## Locating the strain along [010] under uniaxial stress at which ZnSn5O6 (Pmm2) attains a given band gap

For ZnSn5O6 (Pmm2), the question is which strain along [010] under uniaxial stress brings the band gap to 0.588 eV, within 0.010 eV. This is answered by calculations with HSE06@PBE in GPAW 26.7.0. The crystal structures had been relaxed with r2SCAN+D3(BJ) before these calculations. Runs are limited to -2, -1, 0, +1 and +2 %, and no intermediate settings are available.

A first calculation is made at 0 % and gives 0.523 eV. Because this is below the target and one run cannot show the trend, a second run at +1 % is needed. It yields 0.588 eV. This lies within the tolerance, and the search is complete after two runs in total.